Adjusting biaxial strain in the (11-20) plane to reach a target density for MgO (wurtzite)

This section determines the biaxial strain in the (11-20) plane for which the density of MgO (wurtzite) is 2.799 g/cm³ within 0.006 g/cm³. All runs use rigid-ion Morse in LAMMPS 22 Jul 2025. Runs are available at -3, -1.5, 0, +1.5 and +3 % and at no intermediate or further settings.

The first calculation is done at 0 % and gives 2.775 g/cm³. The result so far is too low. Since stretching a crystal usually lowers its density, the next run used −1.5 %, which gave 2.803 g/cm³. This is sufficiently close to the target of 2.799 g/cm³, so the search ends after two runs. By interpolation between the runs, the value 2.799 g/cm³ corresponds to about −1.29 %.